### Locating a target longitudinal speed of sound for YN (rock salt) by scanning the share of Y replaced by Lu

This work finds, by PET-MAD-S 1.6 calculations with UPET, the share of Y replaced by Lu for which the longitudinal speed of sound of YN (rock salt) equals 7.334 km/s to within 0.090 km/s. Runs are available at 0, 25, 50 and 100 % and at no intermediate values.

Initially, at 25 %, the value is 6.690 km/s. Below target after one run, the search continues at 100 %, with a result of 5.542 km/s. Going back the other way to 0 % gives 7.316 km/s. Since this matches the target of 7.334 km/s within the tolerance, no further runs are needed.